The task is to find the pressure at which the maximum zone-centre phonon frequency without LO shift of BN (P-6m2) reaches 1260.49 cm⁻¹, within 0.40 cm⁻¹, using GFN1-xTB calculations in tblite. The available settings were limited to 0, 0.5, 1 and 1.5 GPa.

Starting at 0 GPa, the calculation gives 1254.69 cm⁻¹.

A value below the target came from the very first run, which used an extreme setting. Only the settings on the opposite side are left, and 1 GPa is tried next, giving 1260.33 cm⁻¹. That result lies close enough to 1260.49 cm⁻¹, so no further run is needed.